## Finding the strain along [001] under uniaxial stress that gave Pd2SiGe (Pmc2_1) a set transverse strain

Calculations with MACE-MPA-0 in MACE were used to find the strain along [001] under uniaxial stress that brought the transverse strain of Pd2SiGe (Pmc2_1) to -0.56 %, within 0.07 %. Only the settings -2, -1, +1 and +2 % were available for runs.

The first run, at -2 %, gave 0.77 %. Result too high. Because a crystal that is stretched in one direction usually shrinks across it, the search moved to +1 %, which returned -0.36 %. A straight line through the last two runs reached the target at about +1.5 %. The nearest available setting was +2 %, which gave -0.72 %. The search stopped without success. Runs at the neighbouring settings +1 % and +2 % fell on either side of the target, -0.56 %, both outside the tolerance. +2 % was the closer, with -0.72 %. By linear interpolation the target corresponded to about +1.6 %.